Adjusting biaxial strain in the (001) plane to reach a set minimum direct gap for ZrHfGe2O8 (I-4)

Runs with HSE06@PBE in GPAW are used to locate the biaxial strain in the (001) plane at which the minimum direct gap of ZrHfGe2O8 (I-4) equals 5.63 eV, within 0.02 eV. Before these calculations, each structure was relaxed with PBE. Only the following settings are open for runs: -0.8, 0, +0.8 and +1.6 %.

First run at 0 %: 5.93 eV. Result too high, direction unknown from one point. Run at +0.8 % gives 5.77 eV.

The last two runs, joined by a straight line, put the target near +1.50 %. At +1.6 %, the nearest setting, the result is 5.62 eV. That meets the target 5.63 eV within tolerance. Search stopped after three runs.